# Crystals of three elements: screening by maximum zone-centre phonon frequency without LO shift

Search among 11 crystals of three elements for one with a maximum zone-centre phonon frequency without LO shift of 652.1 cm⁻¹, with a tolerance of 20.0 cm⁻¹. The maximum zone-centre phonon frequency without LO shift of each candidate is calculated in turn, with PBEsol in the unnamed code.

From earlier runs, the bulk modulus of each candidate is as follows.

| candidate | structure | bulk modulus (GPa) |
|---|---|---|
| SiGeO4 | Cmmm | 262 |
| BaCuGe3 | I4mm | 70 |
| TiNbAl2 | I-4m2 | 136 |
| Sc3AgN | Pm-3m | 115 |
| HfTa3C4 | P4/mmm | 320 |
| ScAlN2 | P3m1 | 166 |
| ZnSiO3 | R-3 | 204 |
| Sc6InN7 | C2/m | 208 |
| InAlSb2 | P3m1 | 48 |
| In2CuAg | P-3m1 | 77 |
| ZrHfN2 | P4/mmm | 277 |

Guiding the choice: in earlier results for crystals of three elements, those with a higher bulk modulus mostly had a higher maximum zone-centre phonon frequency without LO shift.

The search starts with ZrHfN2, whose maximum zone-centre phonon frequency without LO shift comes out at 518.7 cm⁻¹. Below target, so the next pick is HfTa3C4, whose bulk modulus, 320 GPa, is higher. Result: 643.3 cm⁻¹. This is the crystal we were looking for, so the search stops here.